Searching crystals that contain carbon for a given density

The question here is which of 14 crystals that contain carbon has a density of 11.886 g/cm³, within 0.500 g/cm³. We calculate the density one candidate at a time with r2SCAN in VASP.

The mean atomic mass is known for each crystal on the list:

| candidate | mean atomic mass (u) |
|---|---|
| Ta3NbC2 (Pm) | 109.96 |
| Fe3SnC (Pm-3m) | 59.65 |
| Ca3MgC4N8 (R-3m) | 19.04 |
| NbW2C3 (P-6m2) | 82.77 |
| AlTlCO (P6_3mc) | 64.84 |
| Ti2CN (Pmm2) | 30.44 |
| HfTiNb2C4 (C2/m) | 57.53 |
| Si3C5 (P-43m) | 18.04 |
| WC2 (P6_222) | 69.29 |
| Nb2AlCN2 (I4mm) | 42.14 |
| Ta3W2C5 (I4/mmm) | 97.06 |
| Zr7HfC5N3 (Cm) | 57.45 |
| ZrTa5Ge3C3 (P3m1) | 104.16 |
| Ta2W3C2N3 (Amm2) | 97.95 |

We can use a trend from earlier results: among crystals that contain carbon, the mean atomic mass and the density mostly rise together. So when the density should be higher, we pick a candidate whose mean atomic mass is higher. We begin with Ca3MgC4N8. The calculation gives 2.336 g/cm³. As the result falls short of the target, Ta3W2C5, with a higher mean atomic mass of 97.06 u, is calculated next and gives 14.841 g/cm³. A straight line through the last two results puts the target at a mean atomic mass of about 78.62 u. Of the crystals left, NbW2C3 comes closest with 82.77 u, and it gives 11.083 g/cm³. After three runs, the picture is this. Based on our results and the rule behind the search, the wanted crystal should have a mean atomic mass between 82.77 u and 97.06 u. When we check the untried candidates, not one of them has a mean atomic mass in that interval. So we close the search without finding it. For reference, the closest value we saw was NbW2C3's, 11.083 g/cm³.